This entry records a search for the biaxial strain in the (0001) plane that brings the band gap of MnSbS3 (R-3) to 0.389 eV, with a tolerance of 0.007 eV. Each run uses rVV10 in VASP 6.6.1. The settings open to calculation are limited to -2.4, -1.6, -0.8 and 0 %.

A first run at 0 % yields 0.289 eV. With the first result too low at an end of the range, only one side of the settings was left to try. Setting −0.8 % came next and yielded 0.341 eV.

On a linear estimate from the two latest runs, the target lies near −1.54 %. The nearest setting is −1.6 %, giving 0.384 eV. The result is within the tolerance, and no further runs are needed.